**Screening crystals of three elements for a specified longitudinal speed of sound**

Out of 12 crystals of three elements, I looked for one with a longitudinal speed of sound of 4.184 km/s, within 0.100 km/s. Each candidate was calculated in turn using PBE in CP2K 2026.2. The table below lists the volume per atom of each candidate, taken from earlier calculations.

```
candidate     structure  volume per atom (Å³)
Cs2WCl6           Fm-3m                33.235
CrAgS2              R3m                18.510
Al4PN3            P-43m                12.830
Y4As2Se3          P-6m2                27.976
InAlSb2           P-4m2                33.328
Al4SbAs3          P-43m                25.192
CoNiSi     half-Heusler                12.996
ZrCoAs     half-Heusler                16.725
GaAlSb2            P3m1                30.344
Sc3SnB            Pm-3m                20.203
Sr4Te3Se          Pm-3m                36.312
TaMoC2           P4/mmm                10.736
```

Earlier results for crystals of three elements show that those with a larger volume per atom mostly have a lower longitudinal speed of sound, and this was used to guide the choice of candidates. The search started with Cs2WCl6, giving a longitudinal speed of sound of 1.971 km/s. Since the result is too low, I moved to Sc3SnB, whose volume per atom is smaller at 20.203 Å³, and this gives 6.324 km/s. Based on a straight line through the last two results, the volume per atom needed is about 26.610 Å³. The closest remaining candidate is Y4As2Se3 (27.976 Å³), giving 4.160 km/s. This lies close enough to the target of 4.184 km/s, so the search ended with this crystal after three runs.